This search goes through 10 crystals of space group I-42m for a minimum direct gap of 2.343 eV, within 0.090 eV. TPSS calculations in VASP treat one candidate at a time. The crystal structures were relaxed beforehand with r2SCAN. The mean atomic mass of each candidate is already known:

```
candidate   mean atomic mass (u)
MgAg2SnS4                   60.9
ZnIn2Se4                    87.3
ZnGa2SiN4                   36.1
Al4GeSb2Se                  62.9
SrCaTi2O6                   31.9
HfZnGa2N4                   54.9
MgAg2SnTe4                 108.6
MgAg2SnSe4                  84.3
ZnGa2GeN4                   41.7
ZnGa2SnN4                   47.4
```

Earlier results for crystals of space group I-42m suggest that a higher mean atomic mass usually comes with a smaller minimum direct gap. The search uses this.

Al4GeSb2Se comes first. Its minimum direct gap is 0.862 eV.

The last result is too low. A lower mean atomic mass points to SrCaTi2O6 (31.9 u), which gives 2.284 eV.

This crystal meets the target of 2.343 eV, and the search ends after two runs.